Among 10 crystals of space group P6_3/mmc, which has a volume per atom of 19.0 Å³? We accept a deviation of 0.6 Å³. The volume per atom comes from PBE calculations in VASP 6.6.1, one candidate at a time. As a guide, here is the known mean atomic mass of every candidate.

```
candidate  mean atomic mass (u)
CaSnSe                    79.25
Ca3PtH2                   52.89
SiN                       21.05
Sc3SiF                    36.39
MoSb                     108.86
LiBe3                      8.49
Hf3B                     136.57
Sc2F3                     29.38
Si3Sn2                    64.33
Sb2As2C                   81.08
```

A guide for crystals of space group P6_3/mmc: when the mean atomic mass is higher, the volume per atom is mostly larger. Earlier results show this. Sc2F3 is tried first. Its volume per atom is 14.4 Å³. That is too low. So we take a crystal with a higher mean atomic mass: Ca3PtH2, at 52.89 u. It gives 27.5 Å³. A straight line through the last two results puts the target at a mean atomic mass of about 37.64 u. The closest remaining candidate is Sc3SiF, at 36.39 u. It gives 16.6 Å³. The search stopped after three runs without a match. The guiding rule and the results place the wanted mean atomic mass between 36.39 u and 52.89 u. No untried crystal lies in this interval. The closest value, 16.6 Å³, belonged to Sc3SiF.